# Finding a target electron affinity among films with (110) faces that contain chlorine

One candidate at a time, the electron affinity of 12 films with (110) faces that contain chlorine is calculated with PBE in VASP until one comes to 1.55 eV, within 0.10 eV. Previously calculated mean nearest-neighbour distance for each candidate:

```
candidate         crystal structure                     film  mean nearest-neighbour distance (Å)
NaAgCl2(110)                      –   8 Å, Ag at the surface                                2.680
KCl(110)                  CsCl type                   13.6 Å                                3.289
Rb2BrCl(110)                 P4/mmm                   14.5 Å                                3.471
Cs2PtBr4Cl2(110)                  –   8 Å, Cl at the surface                                2.709
K2BrCl(110)                  P4/mmm                    6.6 Å                                3.196
Rb2KCl3(110)                      –   8 Å, Rb at the surface                                3.309
BaCaCl4(110)                      –  10 Å, Ca at the surface                                2.877
AgCl(110)                 rock salt                   11.9 Å                                2.701
Cs2KScCl6(110)                Fm-3m                   15.7 Å                                2.781
SrCa2Cl2F4(110)                   –  10 Å, Cl at the surface                                2.488
Cs2LiCl3(110)                  Cmcm                    4.2 Å                                2.615
NaCl(110)                 rock salt                    8.0 Å                                2.733
```

Trend from earlier results, limited to films with (110) faces that contain chlorine: larger mean nearest-neighbour distance, mostly smaller electron affinity. Candidates are picked accordingly.

The first candidate is Rb2KCl3(110), with a calculated electron affinity of 1.17 eV.

Since the value is below the target, a candidate with a smaller mean nearest-neighbour distance follows: K2BrCl(110), at 3.196 Å. Result: 1.53 eV.

This is the crystal that was looked for, after two runs.